**A search of crystals of space group R32 for a specified density of states near the Fermi level**

From 9 crystals of space group R32, a crystal is to be identified whose density of states near the Fermi level is 0.40 states/eV per atom, within 0.02 states/eV per atom. The density of states near the Fermi level is obtained one candidate at a time from r2SCAN calculations in GPAW. Earlier calculations provide the volume per atom for every candidate, as shown below.

| candidate | volume per atom (Å³) |
|---|---|
| TaW2N3 | 10.37 |
| Mg5Au | 20.00 |
| Cu5Sn | 13.24 |
| Ti2TaN3 | 10.10 |
| Au5Sn | 18.58 |
| Ni3Se2 | 14.88 |
| Ag5Sn | 18.28 |
| Nb3Ga2W3 | 16.23 |
| Mg5Pb | 23.45 |

The choice is guided by earlier results for crystals of space group R32: where the volume per atom is larger, the density of states near the Fermi level mostly takes a smaller value.

For TaW2N3, the first candidate, the calculation gives 0.45 states/eV per atom.

Since the value is too high, a candidate with a larger volume per atom is chosen, namely Ni3Se2 (14.88 Å³). The calculation gives 0.42 states/eV per atom.

As this agrees with the target value of 0.40 states/eV per atom within the tolerance, this crystal is the one sought.